### Search of vanadium-doped crystals for a target change in volume per atom

Among 9 vanadium-doped crystals, one with a change in volume per atom of -0.55 %, within 0.02 %, is sought. Calculations use HISS in the unnamed code, one candidate per run.

For each candidate, distance to the site's neighbours is already available from earlier calculations:

| candidate | crystal structure | defect | mean distance to neighbours (Å) |
|---|---|---|---|
| Al5Mo | P6_322 | V-doped, cell of 36 atoms | 2.747 |
| AuSn | NiAs type | V-doped, cell of 32 atoms | 2.838 |
| Ti2AlC | P6_3/mmc | V-doped, cell of 32 atoms | 2.004 |
| NbRu3 | Cu3Au type | V-doped, cell of 32 atoms | 2.637 |
| WB2 | P6_3/mmc | V-doped, cell of 48 atoms | 2.283 |
| LiNbO2 | P6_3/mmc | V-doped, cell of 32 atoms | 2.074 |
| Ti5Si3 | P6_3/mcm | V-doped, cell of 48 atoms | 2.541 |
| MoSi2 | I4/mmm | V-doped, cell of 27 atoms | 2.552 |
| NbGaO4 | P2/c | V-doped, cell of 48 atoms | 1.898 |

Among vanadium-doped crystals, distance to the site's neighbours and change in volume per atom mostly rise together in earlier results: a larger distance to the site's neighbours goes with a larger change in volume per atom. The search uses this.

The search starts with V-doped Ti5Si3, which gives -0.65 %. To raise the value, a crystal with a larger distance to the site's neighbours is taken: V-doped NbRu3, at 2.637 Å. Its result is -0.87 %. The rule of thumb fails for V-doped NbRu3, whose result moved away from the target. The distance to the site's neighbours is not the sole influence. Further candidates follow. Since the value falls short of the target, V-doped AuSn is chosen next for its larger distance to the site's neighbours of 2.838 Å. Result: -0.56 %. This crystal satisfies the requirement, so no further candidates are checked. Total: three runs.